# Screening crystals of space group Pm for a target bulk modulus

The aim is to identify which of 13 crystals of space group Pm has a bulk modulus of 162 GPa, within 7 GPa. The bulk modulus is calculated for one candidate at a time, using PET-OMat-S in UPET 0.3.1.

The volume per atom of each candidate is known from earlier calculations and is listed below.

| candidate | volume per atom (Å³) |
|---|---|
| Pt3RuSiGe3 | 16.017 |
| NiPtRu6Si4 | 13.166 |
| Al2GaIn | 20.197 |
| Si5Sn2Pb | 26.248 |
| CdHg5Se6 | 30.672 |
| Pt5RuSi5Ge | 14.859 |
| AlGa2BiP4 | 23.182 |
| MnNiB2P2 | 10.694 |
| NiPd3SiGe3 | 15.518 |
| Ni3OsB4 | 8.617 |
| Pd3Pt2IrGe3 | 15.617 |
| Ni2Pd2PtSi3 | 13.981 |
| Cr3Ru3P2 | 12.797 |

Previous calculations on crystals of space group Pm show a tendency for the bulk modulus to be lower when the volume per atom is larger. This tendency informs the choice of the next candidate. The search begins with Pt5RuSi5Ge. Its bulk modulus is calculated to be 177 GPa. Being above the target, this result points to a crystal with a larger volume per atom. Pd3Pt2IrGe3, whose volume per atom is 15.617 Å³, gives 170 GPa. This is too high, so a crystal with a larger volume per atom is chosen next: Pt3RuSiGe3, with a volume per atom of 16.017 Å³. It gives 160 GPa. This crystal meets the criterion, and no further candidates need to be examined.